The share of Br replaced by I at which LiBr (rock salt) reaches a target lattice parameter a

We determine the share of Br replaced by I for which the lattice parameter a of LiBr (rock salt) equals 6.0421 Å within 0.0300 Å, and we do so by running MACE-MPA-0 calculations in MACE. The calculations are possible at 0, 25, 50, 75 and 100 % and at no other setting.

We start at 0 % and obtain 5.5273 Å. I start at one end of the range, and the result falls short. This leaves settings on one side only. With 50 %, the value becomes 5.8131 Å. Drawing a straight line through the last two results, we place the target at about 90 %. At 100 %, the nearest setting we can use, the result is 6.0513 Å. This meets the target of 6.0421 Å within the tolerance, and the search finishes after three runs.